At which pressure does the density of MgCdTe2 (P3m1) reach 4.64 g/cm³, within 0.04 g/cm³? Calculations with optB88-vdW in SIESTA 5.4.2 answer this. Runs are possible at 0, 2, 4 and 8 GPa, and not at any setting in between.

The result of the first run, at 4 GPa, is 5.04 g/cm³. Here the value is too high, and pressure raises the density. This points to 0 GPa as the next setting, which yields 4.61 g/cm³. This is close enough to the target to fall within the tolerance, and the search finishes with two runs. Between the runs, the value would equal 4.64 g/cm³ at roughly 0.28 GPa.